The question is at which strain along [11-20] under uniaxial stress the mean nearest-neighbour distance of Ga2In2Se3S (P3m1) reaches 2.5362 Å, within 0.0008 Å. I answered it with calculations using PBE+D3(BJ) in VASP. Keep in mind that calculations could only be done for -3, -2, -1 and 0 %.

At 0 %, the first calculation comes out at 2.5419 Å. Here the physics helps: stretching a crystal usually moves its atoms apart. With the current value too high, the search moves to -2 %, giving 2.5308 Å. Drawing a straight line through the last two points puts the target near -1.0 %. At -1 %, the closest setting available, the result is 2.5362 Å. With that, the target is met within tolerance and no further runs are needed.

Here are all the runs described above, in the order I made them:

| strain (%) | mean nearest-neighbour distance (Å) |
|---|---|
| 0 | 2.5419 |
| -2 | 2.5308 |
| -1 | 2.5362 |